Which of 16 crystals that contain nitrogen has a minimum direct gap of 1.6 eV, within 0.2 eV? We calculate the minimum direct gap one candidate at a time with LDA in VASP. The geometries used here come from earlier relaxations with r2SCAN.

The table below gives the known mean atomic mass of every candidate.

| candidate | structure | mean atomic mass (u) |
|---|---|---|
| AlGa3In2N6 | P31m | 45.8 |
| Y3Si6N11 | P4bm | 29.5 |
| GaBPN | Pmc2_1 | 31.4 |
| CuAg2C3S3N3 | Cm | 37.8 |
| Hf3Si3N8 | R3 | 52.3 |
| WN2 | P-6m2 | 70.6 |
| Si5GeN8 | I-4 | 23.2 |
| CN | Pnnm | 13.0 |
| SrZn2N2 | P-3m1 | 49.3 |
| SiC2N4 | Pn-3m | 15.4 |
| Si3Sn3N8 | R3 | 39.5 |
| Hf2N2O | C2/c | 80.2 |
| GaAl3N4 | R3m | 25.8 |
| ScAlN2 | P4/mmm | 25.0 |
| ScGaN2 | C2/m | 35.7 |
| MgSiN2 | R-3m | 20.1 |

Among crystals that contain nitrogen, a higher mean atomic mass has mostly gone with a smaller minimum direct gap in earlier results. We use this to pick candidates. Our first calculation, for Y3Si6N11, yields 3.0 eV. To bring the value down, the search moves to a higher mean atomic mass and takes AlGa3In2N6 (45.8 u), which gives 1.3 eV. By a linear estimate the target lies at a mean atomic mass of about 42.9 u. Si3Sn3N8 (39.5 u) is the nearest candidate left and gives 1.5 eV. This crystal is the one we were looking for, and the search ends here after three runs.